Target: mean nearest-neighbour distance of 2.0900 Å for Mg3ZnO4 (Pmmm), within 0.0010 Å. Setting to vary: biaxial strain in the (100) plane. Calculations with rigid-ion Morse in LAMMPS. We can compute at -1, 0, +1 and +2 % and at no other settings.

Run 1, at +2 %, gives 2.1138 Å. 0 % is next, because stretching a crystal usually moves its atoms apart and the value so far is too high. It gives 2.1030 Å. Right direction, not far enough. Next: -1 %. It gives 2.0903 Å. This is within the tolerance of the target. The search ends.